The search is among 12 crystals that contain molybdenum. The target is a volume per atom of 14.0 Å³, within 0.6 Å³. Calculations are made singly, with PBE in the unnamed plane-wave code. Known values of mean atomic mass are given for all candidates in the following table.

| candidate | mean atomic mass (u) |
|---|---|
| MoS (CsCl type) | 64 |
| Cu3Mo2 (Cmme) | 77 |
| MoSb (zinc blende) | 109 |
| WMo3 (Cu3Au type) | 118 |
| W2Mo (P-3m1) | 155 |
| In3Mo3Te (P6/mmm) | 109 |
| ZrMo3C (P4/nmm) | 78 |
| InMoSe3 (P-6m2) | 90 |
| Nb2MoN3 (P-62m) | 54 |
| Ta3Mo (C2/m) | 160 |
| W2Mo (P6/mmm) | 155 |
| NbMo2Te6 (P-31m) | 117 |

The choice is guided by earlier results for crystals that contain molybdenum. In these, a higher mean atomic mass mostly went with a larger volume per atom.

For ZrMo3C, taken first, a volume per atom of 14.9 Å³ is found. The value is too high. The next candidate, Cu3Mo2, has a lower mean atomic mass (77 u). For it, 13.7 Å³ is obtained. A value of 13.7 Å³ is found for Cu3Mo2. This meets 14.0 Å³. All together, two runs were needed.